Tuning the volume per atom of Ba2TiSnO6 (Amm2) by strain along [001] under uniaxial stress

Which strain along [001] under uniaxial stress gives Ba2TiSnO6 (Amm2) a volume per atom of 13.992 Å³, within 0.020 Å³? Runs with SevenNet-l3i5+D3(BJ) in SevenNet 0.13.0 are used to find it. Runs are available only at -2, -1, 0, +1 and +2 %.

Starting at 0 %, the calculation gives 13.819 Å³. So far the result is too low. Because stretching a crystal usually gives it more volume, the search moved to +1 %. That run gave 13.908 Å³. A linear estimate from the last two runs puts the target near +1.9 %. The closest setting is +2 %, which gives 13.999 Å³. The target of 13.992 Å³ is reached within the tolerance. The search ends here after three runs.

The following table gives every run from the text above. The rows follow the order of the runs.

```
strain (%),volume per atom (Å³)
0,13.819
1,13.908
2,13.999
```